Finding the pressure at which ZrTi3Si4 (Pm) reaches a target lattice parameter c

The aim is to find the pressure at which ZrTi3Si4 (Pm) has a lattice parameter c of 6.44 Å, to within 0.01 Å. The runs use LDA in VASP. Only a fixed set of settings can be run here: 0, 2, 4 and 8 GPa.

Run one is at 0 GPa and yields 6.55 Å. So far the result is too high. We know that pressure usually shortens the lattice parameters. That points to 4 GPa, which gives 6.49 Å. The last two runs, joined by a straight line, point to about 7.3 GPa. So the next run is at 8 GPa, the nearest setting available, and it gives 6.44 Å. Close enough to the target of 6.44 Å. The search ends after three runs.